We searched for the strain along the line at right angles to a shortest lattice vector under uniaxial stress that brought the minimum direct gap of WMoS4 (single layer) to 1.782 eV, within 0.008 eV, using r2SCAN calculations in VASP. Calculations were possible only at -2, -1, 0, +1 and +2 %, so the search was restricted to these settings.

A first run was made at 0 %. It gave 1.820 eV. Because the value was too high and one run could not tell the direction, the next run was placed at +1 %. It gave 1.779 eV. This was within the tolerance, and the search ended there. From interpolation between the runs, the setting for exactly 1.782 eV was estimated at about +0.93 %.